For Mg3Bi2 (C2/m), the share of Bi replaced by As is sought at which the Poisson's ratio comes to 0.3233 (within 0.0020). Calculations with PBEsol in VASP were used for this. Calculations can be carried out at 0, 50, 75 and 100 % only.

A first calculation was made at 0 %, giving 0.3275.

The first run was made at an extreme of the available settings, and its result was too high. Only settings on one side therefore remain, so 50 % was tried next. This gave 0.3196.

No available setting reaches the target of 0.3233 within tolerance. It is bracketed by the neighbouring settings 0 % and 50 %, of which 50 % is closer, with 0.3196. From a straight line between the two results, the target would be met at about 27 %.